## A target formation energy among crystals of space group C2/m

Which of these 15 crystals of space group C2/m has a formation energy of -0.457 eV/atom, within 0.100 eV/atom? We find out by calculating one candidate after another with MACE-MPA-0 in MACE. The table lists the mean nearest-neighbour distance of every candidate, taken from earlier calculations.

```
candidate	mean nearest-neighbour distance (Å)
Pd2RhIr	2.7401
ZrHfTi4N6	2.1421
TlCu7O4	1.9203
CoCu2Ag	2.5903
YSc5N6	2.2405
YScSi2O7	1.7406
Ba2LaRuO6	2.1854
Co3Ir2Si10	2.3247
Co3Pd	2.4787
CuRu	2.5127
CoPd5	2.7352
Mg4HfTiO8	2.0075
Si2Ge	2.3801
Y2ScAg3O6	2.1378
Si6C5	1.9977
```

For crystals of space group C2/m, earlier results point one way: a larger mean nearest-neighbour distance mostly comes with a higher formation energy. The choice of candidate follows this.

The first crystal calculated is Y2ScAg3O6. Result: -2.393 eV/atom. The value falls short. A larger mean nearest-neighbour distance should help, so CoCu2Ag, at 2.5903 Å. It gives 0.254 eV/atom. A linear estimate puts the required mean nearest-neighbour distance at about 2.4688 Å. Among the remaining crystals Co3Pd, at 2.4787 Å, is nearest. Its result is 0.066 eV/atom. Join the last two results with a straight line and the target falls at a mean nearest-neighbour distance near 2.1682 Å. We take Ba2LaRuO6, with 2.1854 Å, and get -2.521 eV/atom. Linear estimate from the last two results: a mean nearest-neighbour distance of about 2.4194 Å. The closest remaining candidate is Si2Ge (2.3801 Å). Result: 0.016 eV/atom. The last two results, on a straight line, point to a mean nearest-neighbour distance of about 2.3438 Å. Co3Ir2Si10 is closest with 2.3247 Å and gives -0.476 eV/atom. So this is the crystal we were looking for.